This protocol describes a search through 13 crystals that contain tantalum for a density of 5.79 g/cm³, within 0.20 g/cm³. The candidates are calculated one by one with the unnamed plane-wave code at the PBE level. The following table gives the known mean atomic mass of the candidates.

| candidate | mean atomic mass (u) |
|---|---|
| YScTaNbO8 (P2) | 45 |
| TiTaAlC (P6_3mc) | 67 |
| Ta4As3P (C2) | 122 |
| HfTiTaO6 (Imm2) | 56 |
| Sr4TaNbAl2O12 (I4/mmm) | 44 |
| HfTa3W2N6 (Pmm2) | 98 |
| Ba2NaTa3O10 (P4/mmm) | 63 |
| Ta2Si3Ge (C2) | 86 |
| K2TaVO6 (P4/mmm) | 41 |
| Hf4TiTa3Si8 (Pmm2) | 96 |
| TaAg2AsO6 (R-3) | 57 |
| TaWMo2P4 (Pmm2) | 85 |
| HfTa2Nb2C5 (R3m) | 79 |

For crystals that contain tantalum, earlier results indicate that the density is mostly higher when the mean atomic mass is higher. The next candidate is chosen with this in mind.

For Ba2NaTa3O10, the first candidate, the density is 6.69 g/cm³. The result is above the target. We therefore choose a candidate with a lower mean atomic mass, namely HfTiTaO6 (56 u), and obtain 8.94 g/cm³. The result for HfTiTaO6 moved away from the target, against the rule of thumb. So the mean atomic mass is not all that counts. We continue the search. We are above the target and go to a lower mean atomic mass: the calculation for K2TaVO6, with a mean atomic mass of 41 u, yields 5.52 g/cm³. The last two results, on a straight line, point to a mean atomic mass of roughly 42 u. Among those left, Sr4TaNbAl2O12 is closest (44 u). Result: 5.86 g/cm³. Hence this crystal is the one we set out to find, and the search ends.